The search covers 13 crystals that contain magnesium and stops at one whose band gap is 3.2 eV, within 0.2 eV. Calculations use SCAN in VASP, one candidate per run. These calculations start from structures relaxed with another method, HSE06. Already known for every candidate is the mean atomic mass, listed here:

```
candidate            mean atomic mass (u)
Mg2C (antifluorite)                  20.2
MgGeO3 (Cmcm)                        29.0
Mg6Se5S (C2/m)                       47.7
MgGeO3 (R-3)                         29.0
MgIn2SnAs4 (I-4)                     84.0
MgAg2SnTe4 (I-4)                    108.6
MgAg2SnTe4 (Ama2)                   108.6
La2MgSiO6 (R-3)                      42.6
MgSe (zinc blende)                   51.6
Mg2GeSnO6 (C2/m)                     33.6
MgIn2SnAs4 (I-42m)                   84.0
MgAg2SnTe4 (I-42m)                  108.6
MgS (wurtzite)                       28.2
```

Earlier results for crystals that contain magnesium show that those with a higher mean atomic mass mostly have a smaller band gap. The search uses this to choose the next candidate. The first candidate is MgAg2SnTe4 (I-4), with a band gap of 0.5 eV. To raise the result, the search moves to a lower mean atomic mass, choosing MgSe (51.6 u). Its result is 3.3 eV. The result is close enough to the target, and the search stops at this crystal.